This search looks for the share of Sn replaced by Pb that gives FeSn2 (I4/mcm) a net spin moment per atom of 0.914 μB, within 0.005 μB. All runs use r2SCAN in VASP. Only a fixed set of settings is available for runs, namely 0, 25, 50, 75 and 100 %.

Starting at 100 %, we get 0.943 μB. The first run already used the setting at one end of the range, and the result came out too high. That leaves only the settings on one side, so the next run uses 75 %, which gives 0.925 μB.

From a straight line through the last two points, the target should be at roughly 60 %. At 50 %, the nearest setting, we get 0.901 μB. This search finishes without a setting inside the tolerance. The closest result is 0.925 μB, from 75 %. The target of 0.914 μB falls between the results of the neighbouring settings 50 % and 75 %, and a straight-line estimate places it near 64 %.